This search looked for a crystal among 9 films with (110) faces whose electron affinity came to 5.029 eV within 0.100 eV, calculating each candidate in turn with PBE in GPAW. Before the search, the mean nearest-neighbour distance of each candidate was known from earlier calculations. The values were these.

| candidate | crystal structure | film | mean nearest-neighbour distance (Å) |
|---|---|---|---|
| CaSe(110) | rock salt | 4.2 Å | 2.7910 |
| GaSb(110) | zinc blende | 4.4 Å | 2.6421 |
| BP(110) | zinc blende | 6.4 Å | 1.9177 |
| Cd2SeS(110) | – | 9 Å, S at the surface | 2.5470 |
| Sr3Ca6BiSb2P3(110) | – | 9 Å, Sb at the surface | 2.9197 |
| NaCl(110) | rock salt | 6.0 Å | 2.7845 |
| GaAgSe2(110) | I-42d | 8.6 Å | 2.4608 |
| CdO(110) | zinc blende | 7.3 Å | 2.1466 |
| Cs2ScInF6(110) | Fm-3m | 6.7 Å | 2.2560 |

Among films with (110) faces, a larger mean nearest-neighbour distance had mostly gone with a smaller electron affinity in earlier results, and the candidates were chosen accordingly.

The search started with Sr3Ca6BiSb2P3(110), for which the result was 3.217 eV.

The result fell short of the target, and GaAgSe2(110), whose mean nearest-neighbour distance was 2.4608 Å, was chosen for its smaller mean nearest-neighbour distance. It gave 4.359 eV.

The linear estimate from the last two results pointed to a mean nearest-neighbour distance of about 2.1916 Å, and CdO(110), whose mean nearest-neighbour distance was 2.1466 Å, came closest of the remaining crystals. It gave 5.022 eV.

This was the crystal that had been looked for, and the search ended.